**Search among films with (11-20) faces for a wanted density of states near the Fermi level**

Among 15 films with (11-20) faces, we looked for a crystal with a density of states near the Fermi level of 0.51 states/eV per atom, within 0.03 states/eV per atom. Each candidate was calculated separately with PBEsol in Quantum ESPRESSO. The table below gives the mean nearest-neighbour distance for each candidate, taken from calculations made earlier.

\begin{tabular}{lrrr}
\hline
candidate & crystal structure & film & mean nearest-neighbour distance (Å) \\
\hline
MgReN2(11-20) & P6\_3/mmc & 7.2 Å & 2.04 \\
Ti2AlN(11-20) & P6\_3/mmc & 4.4 Å & 2.16 \\
NbCu(11-20) & NiAs type & 4.0 Å & 2.43 \\
TaNbC2(11-20) & P-6m2 & 6.1 Å & 2.10 \\
Zr4AlPb(11-20) & P-6m2 & 7.5 Å & 2.88 \\
Zr2Ti2C3N(11-20) & R-3m & 7.9 Å & 2.13 \\
NbVCO(11-20) & R3m & 7.6 Å & 2.00 \\
NiGe(11-20) & R-3m & 7.0 Å & 2.40 \\
CoNi(11-20) & WC type & 4.9 Å & 2.37 \\
Nb2CoCuSn2(11-20) & P3m1 & 4.3 Å & 2.58 \\
WMo3N4(11-20) & P-6m2 & 5.7 Å & 2.06 \\
WN(11-20) & wurtzite & 4.3 Å & 1.95 \\
Ba2N(11-20) & R-3m & 9.8 Å & 2.52 \\
TiAlN2(11-20) & R-3m & 8.7 Å & 1.99 \\
NiAu3Pd2(11-20) & – & 8 Å, Ni at the surface & 2.61 \\
\hline
\end{tabular}

Previous results for films with (11-20) faces pointed to a higher density of states near the Fermi level in those with a larger mean nearest-neighbour distance, and this served as the guide for the search.

NiGe(11-20) was taken first, and its density of states near the Fermi level came out at 0.64 states/eV per atom. With the result too high, we chose CoNi(11-20), whose mean nearest-neighbour distance of 2.37 Å was smaller. Its calculation gave 1.43 states/eV per atom. CoNi(11-20) did not follow the rule of thumb, and its result ended further from the target. The mean nearest-neighbour distance therefore did not fully decide the outcome, and we carried on. Since the value was too high, the next candidate had a smaller mean nearest-neighbour distance. This was WN(11-20), with a mean nearest-neighbour distance of 1.95 Å, and it gave 0.30 states/eV per atom. From the last two results, a linear estimate pointed to a mean nearest-neighbour distance of about 2.03 Å. Among the remaining candidates, MgReN2(11-20) was closest, with 2.04 Å, and its result was 0.50 states/eV per atom. With this result close enough to 0.51 states/eV per atom, the search among the crystals was complete.